# Finding the biaxial strain in the (010) plane that gives Pt2SiGe (P2_1/m) a set volume per atom

At which biaxial strain in the (010) plane would the volume per atom of Pt2SiGe (P2_1/m) come to 15.76 Å³, within 0.03 Å³? We answered this with PBEsol runs in GPAW. Runs were possible only at -1.5, 0, +1.5 and +3 %.

The search began at 0 %, with a result of 15.59 Å³.

+1.5 % came next and gave 15.77 Å³. It was chosen because the value had been too low and stretching a crystal usually gives it more volume. This was within the tolerance, and the search ended after two runs.